Problem: for GaCuS2 (R-3m), which biaxial strain in the (0001) plane brings the density to 5.592 g/cm³ within 0.020 g/cm³? Each trial is an LDA calculation in SIESTA. We may compute the crystal at -3, -1.5, 0, +1.5 and +3 % and at no other setting.

We begin at 0 % and obtain 5.453 g/cm³. So far the result is too low, and stretching a crystal usually lowers its density. This points to −1.5 %, which gives 5.548 g/cm³. The last step pointed the right way but stopped short. At −3 %, further on, the result is 5.646 g/cm³. Between −3 % and −1.5 % the result passes 5.592 g/cm³, but no available setting lies within the tolerance. Best: −1.5 %, giving 5.548 g/cm³. A straight line through the two results gives about −2.2 % for 5.592 g/cm³.

The complete sequence of runs is given in the table that follows.

```
strain (%)	density (g/cm³)
0	5.453
-1.5	5.548
-3	5.646
```